Screening of crystals that contain zirconium by mean nearest-neighbour distance

Among 13 crystals that contain zirconium, the one with a mean nearest-neighbour distance of 2.0656 Å, within 0.0400 Å, was sought. The mean nearest-neighbour distance was calculated for one candidate at a time with PET-OMAD-S in UPET. The following table gives the known mean atomic mass of every candidate.

```
candidate     structure  mean atomic mass (u)
Zr2HfSiC4          P3m1                  54.6
ZrHf3              Imm2                 156.7
ZrTi3N4          P4/mmm                  36.4
ZrTaWN3            P3m1                  83.0
ZrHfNi2Sn2        P-4m2                 104.1
ZrNb2C3           P-3m1                  52.2
ZrSi2N4          spinel                  29.1
Zr3HfAlN3         P-6m2                  65.1
Zr2Ag              Cmcm                  96.8
Zr3HfSe8           C2/m                  90.3
ZrAs          rock salt                  83.1
ZrPd12Si3Ge2        P-6                  88.8
ZrTaC2             Pmm2                  74.0
```

Earlier results for crystals that contain zirconium show that those with a higher mean atomic mass mostly have a larger mean nearest-neighbour distance. This relation was used to guide the choice of candidates. For ZrHfNi2Sn2, the first candidate, the calculation gave 2.6204 Å. Too high a result led to the choice of a crystal with a lower mean atomic mass, namely ZrNb2C3 (52.2 u), which yielded 2.2471 Å. As the value exceeded the target, ZrTi3N4, whose mean atomic mass is lower at 36.4 u, was calculated next and gave 2.0867 Å. With this, the sought crystal was found after three runs in total.